AlB5P6 (Amm2): reaching a target lattice parameter c by varying the pressure

At which pressure does the lattice parameter c of AlB5P6 (Amm2) reach 17.47 Å, within 0.01 Å? We answer this with calculations using rev-vdW-DF2 in VASP 6.6.1. Only a fixed set of settings is available. These are 0, 1.5, 3 and 6 GPa.

At 1.5 GPa, the first run gives 17.51 Å.

Our value is too high. It is known that pressure usually shortens the lattice parameters. This points to 3 GPa as the next setting. With 3 GPa, the value is 17.48 Å. The value lies within the tolerance. We stop after two runs.